Calculations with r2SCAN in VASP 6.6.1, one candidate at a time, are used to find which of 11 films with (100) faces has an ionisation energy of 6.354 eV, allowing 0.100 eV. Each candidate's band gap has been calculated before, and those values are collected below.

<table>
<tr><th>candidate</th><th>crystal structure</th><th>film</th><th>band gap (eV)</th></tr>
<tr><td>Cd3SeS2(100)</td><td>Imm2</td><td>10.4 Å</td><td>1.874</td></tr>
<tr><td>BaSrF4(100)</td><td>P4/nmm</td><td>4.2 Å</td><td>6.603</td></tr>
<tr><td>RbAuI3(100)</td><td>C2/m</td><td>5.9 Å</td><td>0.916</td></tr>
<tr><td>Al2B3As5(100)</td><td>C2</td><td>16.5 Å</td><td>1.104</td></tr>
<tr><td>GaInSb2(100)</td><td>Pmn2_1</td><td>4.5 Å</td><td>1.251</td></tr>
<tr><td>GaTlSe2(100)</td><td>I4/mcm</td><td>4.0 Å</td><td>1.150</td></tr>
<tr><td>HfO2(100)</td><td>Pca2_1</td><td>5.2 Å</td><td>4.603</td></tr>
<tr><td>Al2GaSbAs2(100)</td><td>I-4m2</td><td>6.3 Å</td><td>0.255</td></tr>
<tr><td>YScInN3(100)</td><td>C2/m</td><td>9.8 Å</td><td>1.094</td></tr>
<tr><td>In3AsP2(100)</td><td>Imm2</td><td>8.4 Å</td><td>1.462</td></tr>
<tr><td>InCd2CuS4(100)</td><td>I-42m</td><td>5.6 Å</td><td>1.296</td></tr>
</table>

Among films with (100) faces, the band gap and the ionisation energy tend to rise together in earlier results, so a larger band gap points to a higher ionisation energy. This helps decide where to look. For InCd2CuS4(100), the first crystal tried, the result is 5.065 eV. Since the value is below the target, the search moves to a crystal with a larger band gap, namely HfO2(100) (4.603 eV), which gives 7.720 eV. That is too high, so the next candidate should have a smaller band gap: Cd3SeS2(100), with 1.874 eV. It gives 6.109 eV. The search closes here with nothing found. The results so far, read together with the rule that guided each choice, place the wanted band gap between 1.874 eV and 4.603 eV. No candidate left to try lies in that range, and the closest any result came was Cd3SeS2(100)'s 6.109 eV.